Calculations with PBEsol in VASP were made, one candidate at a time, to find which of 11 crystals that contain selenium reached an effective hole mass of 1.13 mₑ, within 0.03 mₑ. The minimum direct gap of each candidate was already known from earlier calculations and is listed below.

| candidate | minimum direct gap (eV) |
|---|---|
| Mg3Zn2CdSe6 (P3m1) | 1.218 |
| NaLaSe2 (R-3m) | 2.571 |
| LaYSe3 (P3m1) | 1.609 |
| Mg2ScSe3F (P-6m2) | 1.500 |
| ZnCd3SeS3 (Pm) | 1.092 |
| MgZn5Se3S3 (Pm) | 1.517 |
| CaBeSeS (P3m1) | 1.703 |
| Mg4TeSe3 (P-43m) | 2.016 |
| Zn6Cd2SeS7 (Cm) | 1.408 |
| BaNa2SiSe4 (I-42m) | 2.171 |
| ZnH4SeN2 (P2_1) | 2.447 |

Previous results for crystals that contain selenium indicated that the minimum direct gap and the effective hole mass mostly rose together, with a larger minimum direct gap usually meaning a larger effective hole mass. This informed the selection.

The search began with ZnCd3SeS3, which gave 0.31 mₑ. The value fell short of the target, and BaNa2SiSe4, whose minimum direct gap of 2.171 eV was larger, was calculated next. It gave 0.96 mₑ. The last two results, joined by a straight line, pointed to a minimum direct gap of about 2.453 eV. The nearest remaining candidate, ZnH4SeN2 with 2.447 eV, gave 0.54 mₑ. Against the rule of thumb, the result for ZnH4SeN2 lay further from the target than before. The minimum direct gap therefore did not account for everything, and the search proceeded. To bring the value up, the search moved to a larger minimum direct gap: NaLaSe2, with 2.571 eV, gave 1.14 mₑ. This was the crystal that had been sought, and the search ended there.